Screening crystals that contain rubidium for a target band gap

To find which of 9 crystals that contain rubidium has a band gap of 6.49 eV within 0.20 eV, I calculated the band gap for one candidate at a time with HSE06@PBE in GPAW. Before these calculations, the structures had been relaxed with a different method, PBEsol. For each candidate the mean atomic mass is already available:

```
candidate	structure	mean atomic mass (u)
Rb2TeCl6	Fm-3m	56.8
Rb3AuO	Pm-3m	93.9
RbMgHBr2	Pmmm	54.1
Cs3RbO2	Pn-3m	86.0
Rb2SrZnF6	P4/mmm	43.8
Rb2LiRhCl6	P-3m1	49.3
Rb2LiInCl6	Fm-3m	50.5
RbGaTeSe	Fmmm	90.4
RbAuO	I4/mmm	99.5
```

Looking at earlier results for crystals that contain rubidium, the ones with a higher mean atomic mass mostly show a smaller band gap, so the mean atomic mass serves as a guide in the choice.

First up is RbAuO, with a band gap of 2.85 eV.

Too low. A lower mean atomic mass should help, so Rb2TeCl6 is next, with a mean atomic mass of 56.8 u, and it gives 3.28 eV.

That is too low, so the next candidate should have a lower mean atomic mass: Rb2SrZnF6, with 43.8 u. It gives 6.91 eV.

Drawing a straight line through the last two points, the target sits near a mean atomic mass of 45.3 u. The closest remaining crystal is Rb2LiRhCl6, at 49.3 u, which gives 3.39 eV.

Here is where things stand after four runs: no match. The rule we searched by, together with what the runs gave, puts the mean atomic mass of the wanted crystal somewhere from 43.8 u to 49.3 u. None of the remaining untried candidates sits in that range. Of everything computed, Rb2SrZnF6 came nearest, with 6.91 eV.